Target: Fermi velocity of FePd2Pt (Heusler) equal to 3.13 ×10⁵ m/s within 0.01 ×10⁵ m/s, varying pressure. Method PBE, code SIESTA. All calculations use structures relaxed previously with PBEsol. There are no runs outside 0, 2, 4, 6 and 8 GPa, so intermediate settings cannot be checked.

First run, at 0 GPa: 3.03 ×10⁵ m/s. Too low at the extreme setting means the remaining settings are all on one side. The next run uses 2 GPa and returns 3.06 ×10⁵ m/s. A straight line through the last two runs hits the target at about 6.7 GPa. The nearest available setting is 6 GPa, which gives 3.10 ×10⁵ m/s. Fitting a line through the last two results puts the target near 9.0 GPa. I ran the nearest setting, 8 GPa: 3.13 ×10⁵ m/s. The target was 3.13 ×10⁵ m/s, and this result is within the tolerance, which ends the search.